### Search over strain along [0001] under uniaxial stress for a prescribed band gap in Li2TaNbO6 (R-3)

Target: a band gap of 3.033 eV (tolerance 0.008 eV) for Li2TaNbO6 (R-3), adjusted through the strain along [0001] under uniaxial stress. Method: r2SCAN+rVV10, VASP 6.6.1. Structural relaxation was carried out beforehand with PBE. Calculations are available only at 0, +1.5, +3 and +4.5 %.

The first run, at 0 %, gives 3.200 eV.

A value that is too high at the very end of the range leaves only the settings on one side to be tried, and the search accordingly moved to +3 %, where the result was 3.102 eV.

A linear estimate based on the last two runs gives about +5.1 %. Of the available settings, +4.5 % is closest. It yields 3.039 eV.

With this result inside the tolerance, the search is complete. It required three runs.

Table of all runs, in order of execution:

| strain (%) | band gap (eV) |
|---|---|
| 0 | 3.200 |
| 3 | 3.102 |
| 4.5 | 3.039 |